The question is which of 17 crystals that contain sodium reaches a band gap of 3.01 eV, within 0.20 eV. Candidates are calculated one after another using HSE06 in VASP. Before these runs, all structures were relaxed using r2SCAN.

Known mean atomic mass of each candidate:

| candidate | structure | mean atomic mass (u) |
|---|---|---|
| CsNa2Bi | Heusler | 97 |
| NaTi2BiO6 | P4mm | 42 |
| NaBiSe2 | P4/mmm | 97 |
| KNa3Te2O6 | P-3 | 38 |
| NaAuO2 | C2/m | 63 |
| Na2H6SeSO10 | P1 | 16 |
| Na2Sb4O11 | R-3c | 42 |
| Na2LiLu3Rh3Sb3 | Imm2 | 104 |
| NaMgAs | P4/nmm | 41 |
| NaBrO3 | R3m | 30 |
| Na3InF6 | Fm-3m | 30 |
| NaLi2LaBi2 | P-3m1 | 99 |
| NaV2O5 | Pmmn | 26 |
| Ba3NaN | P6_3/mmc | 90 |
| Na2Al2SeS3 | C2 | 34 |
| NaLi2Lu3Rh3Sb3 | Imm2 | 103 |
| Na3TlF6 | Fm-3m | 39 |

The choice follows earlier results for crystals that contain sodium: those with a higher mean atomic mass mostly have a smaller band gap. Starting with Na2Al2SeS3: 4.43 eV. Since the value is too high, NaAuO2 is tried next for its higher mean atomic mass of 63 u. It gives 2.93 eV. Found after two runs: this crystal is within the tolerance of the target value.